For TaSiSnC (Pmm2), where does the volume per atom hit 16.90 Å³, to within 0.03 Å³, as we vary the biaxial strain in the (001) plane? We find out with PET-OMat-S in UPET 0.3.1. Now, runs can be done at -2.4, -1.6, -0.8 and 0 %, but not at any other setting.

First we try 0 %. That gives 17.10 Å³. The value so far is too high, and since stretching a crystal usually gives it more volume, the next setting to try is -1.6 %, which gives 16.69 Å³.

A straight line through the last two runs reaches the target at about -0.78 %. The nearest setting we can use is -0.8 %, and it gives 16.90 Å³. That result is within the tolerance, and the search ends.